The question is at which biaxial strain in its plane the mean nearest-neighbour distance of HfTeSe (single layer) reaches 2.7961 Å, within 0.0020 Å. It is answered by SevenNet-0 calculations in SevenNet 0.13.0. Only the settings 0, +1.2, +2.4 and +4.8 % can be used for the runs.

A first run at 0 % gives 2.7612 Å. It is known that stretching a crystal usually moves its atoms apart. With the current value too low, the search was therefore moved to +2.4 %, which gave 2.7785 Å. The linear estimate from the last two runs is about +4.8 %. At +4.8 %, the closest setting available, 2.7966 Å is obtained. The result lies close enough to the target, and no further runs are needed. In total, three runs were made.

All runs described above are listed in the table below, in the order in which they were carried out.

| strain (%) | mean nearest-neighbour distance (Å) |
|---|---|
| 0 | 2.7612 |
| 2.4 | 2.7785 |
| 4.8 | 2.7966 |